This search identifies, among 10 crystals of three elements, a crystal whose longitudinal speed of sound equals 5.135 km/s within 0.100 km/s, calculating one candidate at a time (CHGNet 0.3.0, the chgnet package). Earlier calculations give the mean nearest-neighbour distance of each candidate:

| candidate | structure | mean nearest-neighbour distance (Å) |
|---|---|---|
| CoNiF4 | Cmmm | 2.03 |
| NaSbO3 | R-3 | 2.08 |
| HfV3O8 | P2/m | 1.92 |
| Ga2SbAs | P-4m2 | 2.56 |
| VCoO4 | Cmmm | 1.89 |
| ZnCd3S4 | P-43m | 2.46 |
| Er2Si2O7 | C2/m | 1.75 |
| LiInTe2 | I-42d | 2.78 |
| ZrWO4 | P2/c | 2.07 |
| Hf4CN3 | Pm-3m | 2.28 |

For crystals of three elements, earlier results link a larger mean nearest-neighbour distance mostly to a lower longitudinal speed of sound. This guides the selection. We start with Ga2SbAs, whose longitudinal speed of sound comes out as 3.106 km/s. To raise the result, the next candidate has a smaller mean nearest-neighbour distance: ZrWO4 at 2.07 Å, yielding 5.069 km/s. This crystal meets the target of 5.135 km/s, ending the search after two runs.